**Screening films with (10-11) faces for a target density of states near the Fermi level**

We search 10 films with (10-11) faces for a crystal with a density of states near the Fermi level of 0.084 states/eV per atom, accepting deviations up to 0.020 states/eV per atom. Each candidate is calculated separately with r2SCAN in the unnamed code. Earlier calculations provide the mean nearest-neighbour distance for every candidate, and these values are collected in the table below.

| candidate | crystal structure | film | mean nearest-neighbour distance (Å) |
|---|---|---|---|
| GeSb2Te4(10-11) | R-3m | 7.6 Å | 2.81 |
| Os(10-11) | hcp | 12.5 Å | 2.62 |
| Ti8Co2O5(10-11) | – | 11 Å, Co at the surface | 2.05 |
| Cu3Ge(10-11) | P6_3/mmc | 12.2 Å | 2.49 |
| ZrB2(10-11) | P6/mmm | 8.6 Å | 2.01 |
| Ba2Sr7(10-11) | P-3m1 | 10.5 Å | 4.10 |
| AlB2(10-11) | P6/mmm | 10.2 Å | 1.89 |
| TiB2(10-11) | P6/mmm | 8.1 Å | 1.92 |
| ThCu2(10-11) | P6/mmm | 10.1 Å | 2.63 |
| Mo10S2O13(10-11) | – | 10 Å, S at the surface | 2.06 |

Since earlier results for films with (10-11) faces show a higher density of states near the Fermi level mostly accompanying a larger mean nearest-neighbour distance, this relation serves as a guide in the search. We begin with ThCu2(10-11), and the calculation gives 0.786 states/eV per atom. Since the result lies above the target, we turn to a crystal with a smaller mean nearest-neighbour distance, namely AlB2(10-11) at 1.89 Å. It gives 0.085 states/eV per atom. The crystal therefore matches the target within the tolerance and is the one the search was looking for.